**Picking a crystal by its shear modulus: a look at crystals that contain carbon**

Here the goal is a shear modulus of 31 GPa, to within 4 GPa, and the candidates are 14 crystals that contain carbon. Using MACE-MPA-0 in MACE 0.3.16, we calculate them one at a time. Previous calculations provide a starting point: the formation energy of each candidate, shown here.

| candidate | formation energy (eV/atom) |
|---|---|
| ScCo3C (Pm-3m) | −0.28 |
| Si2Ge3Pb2C (Pmm2) | 0.35 |
| Ge3C (P-6m2) | 0.51 |
| Mn6InGeC2 (P4/mmm) | −0.11 |
| TaNbCS (Imm2) | −0.54 |
| HfWCN (R3m) | −0.79 |
| WMoC (Pna2_1) | −0.11 |
| Ti4In2CN (P-3m1) | −0.91 |
| TaNbC2 (Fd-3m) | −0.59 |
| Si9Sn2C (P3) | 0.16 |
| HfWCN (P3m1) | −0.54 |
| TiMoSiC (P6_3mc) | −0.53 |
| Zr3Hf3C2N2 (R32) | −1.14 |
| TaSi8SnC10 (Pm) | −0.05 |

For crystals that contain carbon, earlier results show that formation energy and shear modulus tend to move in opposite directions: a higher formation energy mostly means a lower shear modulus. We use this to pick the next candidate.

WMoC goes first, and its shear modulus comes out at 128 GPa. The value lies above the target. A crystal with a higher formation energy should help, so Ge3C (0.51 eV/atom) is next, giving 30 GPa. With this result, the search is over: this is the crystal we wanted, found after two runs.